At which biaxial strain in the (0001) plane does ZnSiN2 (R3m) reach a strain normal to the plane of 0.36 %, within 0.07 %? I worked this out with PBE+D3(BJ) calculations in VASP. Only -1.5, -0.75, +0.75 and +1.5 % are available as settings for these runs.

Starting at +1.5 %, the calculation gave -0.73 %. With the current value too low, and given that a crystal that is stretched in a plane usually gets thinner across it, the sensible next step was -0.75 %. It produced 0.37 %. That was close enough, so the search ended after two runs.